### Candidates for a given density of states near the Fermi level among films that contain cobalt

The question addressed is which of 15 films that contain cobalt has a density of states near the Fermi level of 0.389 states/eV per atom, within 0.050 states/eV per atom. The density of states near the Fermi level is calculated one candidate at a time with PBE in VASP. Earlier calculations provide the mean nearest-neighbour distance of every candidate, as shown below.

| candidate | crystal structure | film | mean nearest-neighbour distance (Å) |
|---|---|---|---|
| TaCo3(0001) | R-3m | 10.4 Å | 2.49 |
| Ta2Co(101) | I4/mcm | 3.9 Å | 2.38 |
| HfCo(110) | CsCl type | 8.9 Å | 2.60 |
| CoCuSi2(010) | Pmn2_1 | 15.6 Å | 2.31 |
| Fe3Co2(001) | – | 9 Å, Co at the surface | 2.46 |
| Co3Ag(111) | Cu3Au type | 4.3 Å | 2.42 |
| ScCoSi(010) | Pnma | 6.0 Å | 2.40 |
| Co3Ni2Si10(100) | C2/m | 11.0 Å | 2.30 |
| Co2NiSi6(100) | I4/mmm | 7.6 Å | 2.31 |
| CoIr(11-20) | R-3m | 5.3 Å | 2.48 |
| CoAgAs2(11-20) | P-3m1 | 7.6 Å | 2.40 |
| Co3Ir(0001) | P6_3/mmc | 6.2 Å | 2.50 |
| CoAuSi2(010) | Pmc2_1 | 6.0 Å | 2.33 |
| CoNi2Si6(10-10) | P-3m1 | 13.2 Å | 2.30 |
| Al2CoNi(001) | Cmcm | 6.1 Å | 2.45 |

Among films that contain cobalt, a larger mean nearest-neighbour distance has mostly been found together with a higher density of states near the Fermi level in earlier results. The choice of the next candidate is guided by this. A first calculation was made for Fe3Co2(001), giving 1.297 states/eV per atom. The last result lies above the target, which points to a crystal with a smaller mean nearest-neighbour distance. Co3Ni2Si10(100), at 2.30 Å, produces 0.367 states/eV per atom. The search was completed after two runs: Co3Ni2Si10(100) gives 0.367 states/eV per atom, within the tolerance.